Adjustment of share of S replaced by Te for a prescribed volume per atom of CaMg2S3 (P-3m1)

Sought: the share of S replaced by Te that gives CaMg2S3 (P-3m1) a volume per atom of 18.7 Å³, within 0.4 Å³. All runs were made with PBEsol in the unnamed code. No settings other than 0, 16.7, 50, 83.3 and 100 % were considered in the calculations.

At 50 %, the first run yields 23.6 Å³. As the value is too high and a single run gives no direction, a further run at 0 % is required. It gives 19.0 Å³. This value lies within the tolerance, so the search was concluded after two runs.